Search among crystals of space group P3m1 for a target elastic constant C11

Which of 11 crystals of space group P3m1 has an elastic constant C11 of 121.0 GPa, within 2.0 GPa? The elastic constant C11 is calculated with PBEsol in GPAW 26.7.0, one candidate at a time.

For each candidate, the formation energy is known from earlier calculations:

| candidate | formation energy (eV/atom) |
|---|---|
| ZnPbAsP | 0.05 |
| CdSnPbTe3 | -0.29 |
| MgZn2SeS2 | -0.96 |
| AlCuAg | -0.04 |
| Hg2TeS | -0.15 |
| MgCd2Te2Se | -0.60 |
| In3AsP2 | -0.21 |
| SiGe4Sn | 0.06 |
| Cd2TeSe | -0.45 |
| Ca2SbCl | -1.49 |
| LiAlS2 | -1.13 |

Earlier results for crystals of space group P3m1 show that those with a higher formation energy mostly have a higher elastic constant C11. This trend guides the choice of candidates, and it applies only to crystals of space group P3m1. The first candidate is LiAlS2, with an elastic constant C11 of 84.8 GPa. This is too low, so a crystal with a higher formation energy is next: MgCd2Te2Se, with -0.60 eV/atom. It gives 67.2 GPa. Contrary to the rule of thumb, MgCd2Te2Se moves the result away from the target, which shows that the formation energy is not the only factor. The search continues. The next candidate, SiGe4Sn, has a higher formation energy of 0.06 eV/atom and gives 121.7 GPa. The search stops here, since this crystal meets the target. Total: three runs.